For SiC (zinc blende) I look for the thickness of a hydrogen-capped film with (110) faces at which the electron affinity comes to 3.25 eV, within 0.03 eV, using rSCAN calculations in GPAW 26.7.0. These values rest on structures that had already been relaxed, using PBE rather than the present method. For this question I work with the settings 4.6, 9.3, 13.9 and 18.6 Å only, because those are the ones at which a run can be done.

I begin at 4.6 Å, which gives 2.39 eV. Since the first run sat at the edge of the range and fell short, I can only move in one direction. I take 9.3 Å and obtain 2.92 eV.

Right direction, too small a step. Moving on to 13.9 Å, I find 3.25 eV. This is close enough to the target of 3.25 eV, and the search ends after three runs.